A search among films that contain phosphorus for a crystal with a given electron affinity

This protocol describes a search through 11 films that contain phosphorus for an electron affinity of 4.135 eV, within 0.030 eV. The candidates are calculated one by one with Quantum ESPRESSO at the PBEsol level. We begin from values obtained in earlier calculations. The band gap of each candidate is shown below.

```
candidate,crystal structure,film,band gap (eV)
Ga2In3P5(100),I-4m2,4.0 Å,1.33
Ga2InP3(110),Cmc2_1,3.9 Å,2.15
Ga2AsP(100),P-4m2,17.7 Å,0.81
Ga3AsP2(110),Cmc2_1,3.8 Å,2.04
Al3Ga2AsP4(010),Cm,5.8 Å,0.34
AlGa2In2P5(010),Cm,7.9 Å,1.27
Al3Ga2As3P2(010),Cm,4.0 Å,1.82
Al2Ga3Sb4P(100),Imm2,8.5 Å,0.35
Mg2Be4P3N(010),Cm,5.3 Å,0.71
Ga4Sb2AsP(010),Cm,10.3 Å,0.61
AlGaInP3(11-20),P3m1,4.0 Å,1.91
```

Earlier results for films that contain phosphorus show that those with a larger band gap mostly have a smaller electron affinity. This guides the choice of the next candidate. We start with Al2Ga3Sb4P(100) and obtain an electron affinity of 4.325 eV. That is too high, so a crystal with a larger band gap is next: Ga4Sb2AsP(010), with a band gap of 0.61 eV. It gives 4.188 eV. A straight line through the two latest points gives a band gap of about 0.71 eV. The nearest candidate left is Mg2Be4P3N(010) (0.71 eV), which gives 4.203 eV. The result for Mg2Be4P3N(010) moved away from the target, against the rule of thumb. So the band gap is not all that counts. We continue the search. We are above the target and go to a larger band gap: the calculation for Ga2AsP(100), with a band gap of 0.81 eV, yields 4.221 eV. Ga2AsP(100) does not follow the rule of thumb: its result lies further from the target. This shows that the band gap is not all that matters. The search continues. Since we are above the target, we move to a larger band gap. AlGa2In2P5(010), at 1.27 eV, gives 4.147 eV. The search is complete: this is the crystal we were after, found after five runs.